Searching among crystals that contain phosphorus for a chosen volume per atom

Calculations with r2SCAN+rVV10 in the unnamed code are made one candidate at a time, to find which of 11 crystals that contain phosphorus has a volume per atom of 19.4 Å³, within 0.4 Å³. The mean atomic mass of every candidate is already known and is listed below.

```json
[
  {"candidate": "Al2PN", "structure": "P3m1", "mean atomic mass (u)": 24.7},
  {"candidate": "MoP2", "structure": "Cmc2_1", "mean atomic mass (u)": 52.6},
  {"candidate": "SrCaCu2P2", "structure": "P-3m1", "mean atomic mass (u)": 52.8},
  {"candidate": "BP", "structure": "zinc blende", "mean atomic mass (u)": 20.9},
  {"candidate": "In2AsP", "structure": "P3m1", "mean atomic mass (u)": 83.9},
  {"candidate": "GaP", "structure": "P6_3/mmc", "mean atomic mass (u)": 50.3},
  {"candidate": "Al5As3P2", "structure": "R3m", "mean atomic mass (u)": 42.2},
  {"candidate": "P4Te3", "structure": "R-3m", "mean atomic mass (u)": 72.4},
  {"candidate": "Al3GaP2N2", "structure": "P3m1", "mean atomic mass (u)": 30.1},
  {"candidate": "GaAlP2", "structure": "P3m1", "mean atomic mass (u)": 39.7},
  {"candidate": "Al2AsP", "structure": "R3m", "mean atomic mass (u)": 40.0}
]
```

Previous results offer a hint for crystals that contain phosphorus: where the mean atomic mass is higher, the volume per atom is mostly larger too. Starting with MoP2, the calculation gives 14.7 Å³. Since the value is below the target, P4Te3 follows, its mean atomic mass of 72.4 u being higher. It returns 22.5 Å³. Above the target, then. Next in line is SrCaCu2P2, chosen for its lower mean atomic mass of 52.8 u, and it gives 19.2 Å³. This crystal fits, and the search ends here.